The task was to identify which of 16 crystals of space group P3m1 that contain tellurium has a minimum direct gap of 0.41 eV within 0.03 eV. The minimum direct gap was computed successively for individual candidates with rev-vdW-DF2 in VASP 6.6.1.

Values of the mean nearest-neighbour distance from earlier calculations are collected for all candidates in the following table.

<table>
<tr><th>candidate</th><th>mean nearest-neighbour distance (Å)</th></tr>
<tr><td>W2TeS3</td><td>2.48</td></tr>
<tr><td>Zn2SnTe3</td><td>2.72</td></tr>
<tr><td>LaGe2SbTe5</td><td>3.02</td></tr>
<tr><td>SnPb2Te2Se</td><td>3.14</td></tr>
<tr><td>W2TeSe2S</td><td>2.54</td></tr>
<tr><td>Ge2BiAsTe5</td><td>2.97</td></tr>
<tr><td>ScGeBi3Te7</td><td>3.01</td></tr>
<tr><td>Zn2GeTe3</td><td>2.69</td></tr>
<tr><td>ScGeSb3Te7</td><td>2.98</td></tr>
<tr><td>Ge2SnTe2Se</td><td>2.87</td></tr>
<tr><td>Zn2PbTe3</td><td>2.74</td></tr>
<tr><td>W4Te5Se3</td><td>2.65</td></tr>
<tr><td>W3MoTe4Se4</td><td>2.63</td></tr>
<tr><td>W2Mo2TeSe7</td><td>2.56</td></tr>
<tr><td>Ge3TeSeS</td><td>2.70</td></tr>
<tr><td>GeBiSb3Te7</td><td>3.04</td></tr>
</table>

Earlier results for crystals of space group P3m1 that contain tellurium show that those with a larger mean nearest-neighbour distance mostly have a smaller minimum direct gap. This trend was used to guide the choice among the candidates.

The first candidate, W2TeS3, gives a minimum direct gap of 1.02 eV.

Since the result is too high, Ge2SnTe2Se, whose mean nearest-neighbour distance is larger at 2.87 Å, was calculated next, giving 0.49 eV.

A straight line through the two most recent results meets the target at a mean nearest-neighbour distance near 2.93 Å. The nearest remaining candidate, Ge2BiAsTe5 with 2.97 Å, gives 0.41 eV.

This crystal thus satisfies the target of 0.41 eV within the tolerance and is the one sought.